Exercise: at which biaxial strain in the (001) plane does the in-plane stress of Fe2Si5 (P4/mmm) reach 6.343 GPa, within 0.800 GPa? We answer this with calculations using PET-OMAD-S in UPET. The runs can be done at -3, -1.5, +1.5 and +3 %. No other settings are possible.

First, a run at +3 %. This gives 8.975 GPa.

The value so far is too high. We know that more stretching needs more tensile stress. So the next setting is +1.5 %, on the side this points to. It gives 4.901 GPa.

The search ends without a match. The results for +1.5 % and +3 % lie on either side of 6.343 GPa. Both miss the tolerance. We report +1.5 %, which comes closest with 4.901 GPa. Drawing a straight line between the two results gives about +2.0 % for the target.